The biaxial strain in the (110) plane at which the minimum direct gap of Cd2TeS (P-4m2) reaches 0.433 eV, within 0.006 eV, was sought by calculations at the PBE level with VASP. No runs can be carried out except at 0, +0.5, +1 and +1.5 %.

The first run, at 0 %, gave 0.452 eV. A value above the target was obtained in the first run, which used a setting at one end of the range. The search is therefore continued on the one remaining side, with +1 %. The result is 0.392 eV. A linear estimate from the two most recent runs gives about +0.32 %. Since +0.5 % is the nearest available setting, it was used. The result was 0.421 eV. The target of 0.433 eV is bracketed by the results for 0 % and +0.5 %, two neighbouring settings, yet it is not met within the tolerance by either. Of the two, +0.5 % comes closest, with 0.421 eV. If a straight line is drawn between the results, the target is reached at about +0.31 %.